# Adjusting biaxial strain in the (0001) plane to reach a chosen in-plane stress in GaBAsN (P-6m2)

Goal: an in-plane stress of 2.46 GPa (tolerance 0.50 GPa) for GaBAsN (P-6m2), by adjusting the biaxial strain in the (0001) plane. Method: LDA in CP2K. Calculations can be carried out at -1, -0.5, +0.5 and +1 % and at no other setting.

Starting point: +1 %, result 5.17 GPa.
The value so far is too high. Since more stretching needs more tensile stress, I moved to +0.5 %, which gave 2.65 GPa.
The result lies within the tolerance of the target, so no further runs are needed.